## Screening crystals that contain cobalt for a target Young's modulus

One candidate at a time, the Young's modulus of 10 crystals that contain cobalt is calculated with SevenNet-0 in SevenNet until one comes to 177.6 GPa within 4.0 GPa.

The table sets out the volume per atom of every candidate, as known from earlier calculations.

\begin{tabular}{lrr}
\hline
candidate & structure & volume per atom (Å³) \\
\hline
Co2RhIr & R-3m & 12.6 \\
MgCoTe4 & P2\_1/c & 24.8 \\
ScTaMnCo & P4mm & 14.4 \\
FeCo9 & P-6m2 & 10.9 \\
Fe2CoNiB4 & Pm & 7.9 \\
AlCo4Si & P-6m2 & 11.0 \\
Co3Cu4Pt & P3m1 & 12.2 \\
MnFeCoNi5 & Pmmm & 11.1 \\
V2Co & I4/mcm & 12.7 \\
ScTiCo4 & F-43m & 12.8 \\
\hline
\end{tabular}

For crystals that contain cobalt, earlier data link a larger volume per atom to a lower Young's modulus in most cases, and this steers the selection.

Starting with AlCo4Si, the calculated Young's modulus is 165.7 GPa. Too low, so the search moves to a smaller volume per atom and takes FeCo9, with 10.9 Å³. The result is 174.1 GPa. At 174.1 GPa, FeCo9 reaches the target of 177.6 GPa after two runs.